Using AM05 in SIESTA, we calculate the Fermi velocity of 10 crystals that contain palladium one by one until we find a Fermi velocity of 2.59 ×10⁵ m/s within 0.30 ×10⁵ m/s. The mean nearest-neighbour distance of every candidate is already known from previous calculations. The values are collected here:

```
candidate  structure  mean nearest-neighbour distance (Å)
Fe2Pd           Fmmm                               2.5704
HgPd          P4/mmm                               2.8184
CuPd2Sn      Heusler                               2.6993
PdPt3           Cmmm                               2.7469
CoPdSO           R3m                               2.0221
TiPd          P4/mmm                               2.7472
FePd       CsCl type                               2.5955
LiPd2Ge      Heusler                               2.5968
Pd2Pt          P-3m1                               2.7281
AuPd            R-3m                               2.8131
```

Earlier results for crystals that contain palladium show that those with a larger mean nearest-neighbour distance mostly have a higher Fermi velocity. We use this to decide which candidate to try next.

1. Our first candidate, TiPd, gives 3.88 ×10⁵ m/s.
2. The value exceeds the target. Next is LiPd2Ge, with a smaller mean nearest-neighbour distance, namely 2.5968 Å. The calculation gives 7.38 ×10⁵ m/s.
3. This is a step in the wrong direction: LiPd2Ge moved away from the target even though the mean nearest-neighbour distance suggested otherwise. We carry on. The next candidate, CoPdSO, has a smaller mean nearest-neighbour distance (2.0221 Å), as the last result was too high. It gives 2.47 ×10⁵ m/s.

This is the crystal that meets the target of 2.59 ×10⁵ m/s, so the search is complete.